# Searching crystals of space group I4/mmm for a target elastic constant C12

We have 11 crystals of space group I4/mmm and want one whose elastic constant C12 is 63.4 GPa, give or take 7.0 GPa. We calculate the elastic constant C12 for one candidate after another with PET-OMAD-S in UPET 0.3.1.

Earlier calculations already give the volume per atom of each candidate, so we list them here.

```
candidate  volume per atom (Å³)
Ba3Lu2S6                 28.203
K3BrCl2                  32.092
CaC2                     15.416
Ta2NbC3                  10.972
TaW2                     16.289
In2CuSn2                 22.721
ZrPd2Si2                 15.472
LaOs2Si2                 17.570
CaRu2Ge2                 17.679
Y2Sc2GaN5                12.292
TaNb2P3                  16.020
```

We lean on a trend from earlier results. In crystals of space group I4/mmm, the ones with a larger volume per atom mostly show a lower elastic constant C12, and that tells us where to look.

First up is LaOs2Si2. It comes out at 100.8 GPa. That lands too high. We choose In2CuSn2, which has a larger volume per atom of 22.721 Å³, and get 42.0 GPa. Too low. We move to a smaller volume per atom and take CaRu2Ge2, whose volume per atom is 17.679 Å³. It gives 61.5 GPa. With 61.5 GPa, CaRu2Ge2 meets the target of 63.4 GPa, and we stop.